# Selecting a crystal from crystals of space group I4/mmm by its bulk modulus

This search looks among 8 crystals of space group I4/mmm for one whose bulk modulus is 176 GPa within 7 GPa, calculating candidates one by one with PET-OMat-S in UPET.

The table below gives the mean nearest-neighbour distance of each candidate, taken from earlier calculations.

```
candidate    mean nearest-neighbour distance (Å)
SrMnPb2                                     3.09
Mn2FeCoNi12                                 2.48
Co2NiPt                                     2.56
AlCo2Cu2                                    2.45
Zr4HfTi2WN8                                 2.24
MgHf4ZnI2N6                                 2.30
BaAg2Se2                                    2.93
Ta3Mo2                                      2.78
```

Previous results for crystals of space group I4/mmm suggest that their bulk modulus mostly falls as the mean nearest-neighbour distance rises, being lower where the mean nearest-neighbour distance is larger. This relation guided which candidates were tried.

1. The search starts with Co2NiPt, for which the bulk modulus is 166 GPa.
2. With the result too low, the search moves to Mn2FeCoNi12, whose mean nearest-neighbour distance of 2.48 Å is smaller, and obtains 173 GPa.

This is the crystal that was sought, and the search ends here.